CaRhO3 (Cmcm): finding the share of O replaced by N that gives a chosen lattice parameter a

I looked for the share of O replaced by N at which the lattice parameter a of CaRhO3 (Cmcm) hits 3.165 Å (tolerance 0.001 Å), using SevenNet-0 in SevenNet. Runs are only available at 0, 5.56, 8.33 and 16.67 %.

At 0 % the result is 3.153 Å. The value from the first run, at the edge of the available settings, is too low. That leaves one direction only, and 5.56 % gives 3.159 Å. A straight line through the last two runs reaches the target at about 11.1 %. The nearest available setting is 8.33 %, which gives 3.160 Å. Correct direction, too small a step. Next run at 16.67 %: 3.166 Å. This is within the tolerance, and the search is done.